A target band gap among crystals that contain hafnium

We have 9 crystals that contain hafnium and want the one whose band gap is 2.220 eV, within 0.200 eV. Each candidate gets its own revPBE calculation in SIESTA, one after another. To start with, this is the mean nearest-neighbour distance of each candidate from earlier calculations:

| candidate | mean nearest-neighbour distance (Å) |
|---|---|
| Sr3Hf2TiO9 (P-3m1) | 2.1952 |
| HfTi3N4 (Cmmm) | 2.1515 |
| HfC (P6_3/mmc) | 2.2356 |
| HfSi3O8 (R3m) | 1.6558 |
| HfO2 (rutile) | 2.1108 |
| Zr3HfO8 (R-3m) | 2.2228 |
| HfGeO4 (I4_1/a) | 1.8776 |
| Zr3Hf2N5 (Immm) | 2.2769 |
| HfNb2O6 (C222) | 1.9258 |

We lean on earlier results for crystals that contain hafnium here, which show that those with a larger mean nearest-neighbour distance mostly have a smaller band gap.

We start with Zr3Hf2N5, and its band gap comes out as 0.000 eV.

The value is too low. The next choice is therefore HfNb2O6, which has a smaller mean nearest-neighbour distance of 1.9258 Å, and its result is 0.000 eV.

Since that is too low, HfSi3O8, with a smaller mean nearest-neighbour distance of 1.6558 Å, is next. Result: 4.850 eV.

The value lies above the target. A crystal with a larger mean nearest-neighbour distance should help, so HfGeO4 (1.8776 Å) is next, giving 3.751 eV.

Let me sum up where we are. The rule behind the search, together with the results in hand, narrows the mean nearest-neighbour distance of the crystal we need to the range from 1.8776 Å to 1.9258 Å. None of the remaining untried candidates sits inside it, so the search stops here. The closest value we saw was 3.751 eV, and it belongs to HfGeO4.